### Searching crystals that contain hafnium for a wanted mean nearest-neighbour distance

Out of 13 crystals that contain hafnium, we want the one with a mean nearest-neighbour distance of 2.7155 Å, within 0.0200 Å. Calculations use PET-OMAD-S in UPET 0.3.1 and treat one candidate at a time.

As a guide we use the mean atomic mass, known for all candidates and listed below.

```json
[
  {"candidate": "Hf4TiTa5Si6", "structure": "P3", "mean atomic mass (u)": 114.7},
  {"candidate": "ZrHfAl4C5", "structure": "R3m", "mean atomic mass (u)": 39.8},
  {"candidate": "Hf5Si3", "structure": "P6_3/mcm", "mean atomic mass (u)": 122.1},
  {"candidate": "ZrHfTiN3", "structure": "P-6m2", "mean atomic mass (u)": 59.9},
  {"candidate": "Hf2TiAlC4", "structure": "Pmmm", "mean atomic mass (u)": 60.0},
  {"candidate": "HfSiSe", "structure": "P4/nmm", "mean atomic mass (u)": 95.2},
  {"candidate": "ZrHfSi2", "structure": "Cmmm", "mean atomic mass (u)": 81.5},
  {"candidate": "Hf2TlC", "structure": "P6_3/mmc", "mean atomic mass (u)": 143.3},
  {"candidate": "Sr2HfNbO6", "structure": "P4/mmm", "mean atomic mass (u)": 54.3},
  {"candidate": "MgHfH3", "structure": "Cmcm", "mean atomic mass (u)": 41.2},
  {"candidate": "ZrHf2TiSi4", "structure": "Pm", "mean atomic mass (u)": 76.1},
  {"candidate": "Hf3CN2", "structure": "Immm", "mean atomic mass (u)": 95.9},
  {"candidate": "HfNi2Sn", "structure": "Heusler", "mean atomic mass (u)": 103.6}
]
```

Among crystals that contain hafnium, a higher mean atomic mass has so far mostly gone with a larger mean nearest-neighbour distance. This guides the choice of the next candidate. The first calculation, for Hf2TiAlC4, gives 2.2202 Å. With the value too low, the next choice is Hf5Si3, which has a higher mean atomic mass of 122.1 u and gives 2.6976 Å. So this is the crystal we were looking for.